I tried to determine the biaxial strain in the (11-20) plane at which KTiS2 (R-3m) reaches an in-plane stress of 3.38 GPa, allowing a deviation of 0.40 GPa. All runs were done with PBE in VASP. Runs were possible only at -3, -1.5, +1.5 and +3 %, so I had to choose from these values.

At +1.5 %, where I began, the value came out as 1.70 GPa.

The value so far was too low. Since more stretching needs more tensile stress, I moved to +3 %, which gave 3.19 GPa. Because this result is within the tolerance of the target, I did not need any further runs.